Runs with SevenNet-l3i5 in SevenNet 0.13.0 were used to locate the strain along [11-20] under uniaxial stress at which the uniaxial stress of AlInP2 (R3m) equals 1.6 GPa to within 0.2 GPa. The set of possible settings is fixed: -2.4, -1.2, +1.2 and +2.4 %.

At +2.4 %, the first calculation gives 2.3 GPa. So far the value is too high. The next setting follows from the fact that more stretching needs more tensile stress, which points to +1.2 %. Its result is 1.1 GPa. No available setting hits 1.6 GPa within the tolerance. The target falls between +1.2 % and +2.4 %, and of these +1.2 % comes closest with 1.1 GPa. Linear interpolation between them puts the target at roughly +1.7 %.